The target is a band gap of 2.37 eV for ZrTiO4 (Cm), within 0.02 eV. The setting to vary is the biaxial strain in the (001) plane. Each run uses LDA in SIESTA. The geometries used here were relaxed with another method, PBEsol. Runs are possible only at 0, +1, +2 and +3 %.

We begin at +2 % and get 2.21 eV. This is below the target. With only one run, the direction is unclear. So we also run at +3 %. The result is 2.06 eV.

The last two runs give a straight line. It reaches the target at about +0.9 %. We run at +1 %, the nearest setting, and get 2.37 eV. This meets the target 2.37 eV. No further runs are needed.